Screening crystals that contain yttrium by density of states near the Fermi level

We searched 14 crystals that contain yttrium for a density of states near the Fermi level of 0.9 states/eV per atom within 0.1 states/eV per atom, running optB86b-vdW in VASP on one candidate at a time. Earlier calculations had given the mean nearest-neighbour distance for every candidate, as listed below.

| candidate | mean nearest-neighbour distance (Å) |
|---|---|
| Y2MgNiCu (Cmmm) | 2.748 |
| YPt6B2 (P6/mmm) | 2.244 |
| YOs2ReSi2 (Cmmm) | 2.568 |
| Y3AlO (Pm-3m) | 2.544 |
| Y3GaO (Pm-3m) | 2.527 |
| Y3ScO (Pm-3m) | 2.613 |
| Y2MgCdNi (Cmmm) | 2.830 |
| YHF (half-Heusler) | 2.330 |
| Y3Mg2Al (P-3m1) | 3.183 |
| Y3Mg2Sn (P-3m1) | 3.163 |
| YIr2 (cubic Laves) | 2.820 |
| YZrN2 (R-3m) | 2.326 |
| YSb (rock salt) | 3.080 |
| YMg (CsCl type) | 3.265 |

For crystals that contain yttrium, a larger mean nearest-neighbour distance had mostly come with a higher density of states near the Fermi level in earlier results, so the search followed that trend.

We started with YPt6B2, which gave 0.3 states/eV per atom.

To bring the value up, we picked Y2MgCdNi, with a larger mean nearest-neighbour distance of 2.830 Å, and obtained 0.8 states/eV per atom.

This was the crystal the search had been looking for, found after two runs.